Calculations with PET-OMat-S in UPET are used to locate the biaxial strain in the (001) plane at which the in-plane stress of TiVP4O14 (P1) reaches -2.13 GPa to within 0.20 GPa. Runs are limited to -2, -1, +1 and +2 %, and no intermediate settings are available.

Starting at +2 %, we obtain 2.50 GPa. So far the value is too high. It is known that more stretching needs more tensile stress. The search therefore moves to -1 %, which gives -1.10 GPa. A straight line through the last two runs reaches the target at about -1.9 %. The nearest available setting is -2 %, which gives -2.21 GPa. The deviation from the target is now within the tolerance. In all, three runs were made.